We want to know at which biaxial strain in the (0001) plane the density of GaBAsN (P-6m2) comes to 4.568 g/cm³, allowing a deviation of 0.009 g/cm³. Calculations with PBE+D3(BJ) in Quantum ESPRESSO give the answer. The runs can only be made at the following settings: -1, -0.5, 0, +0.5 and +1 %.

We start at 0 %. This gives 4.485 g/cm³. To correct a value that is too low, we use the fact that stretching a crystal usually lowers its density. This leads to -1 %, and the run gives 4.572 g/cm³. That is close enough to 4.568 g/cm³, and no further runs are needed. An interpolation between the runs places the exact value of 4.568 g/cm³ near -0.954 %.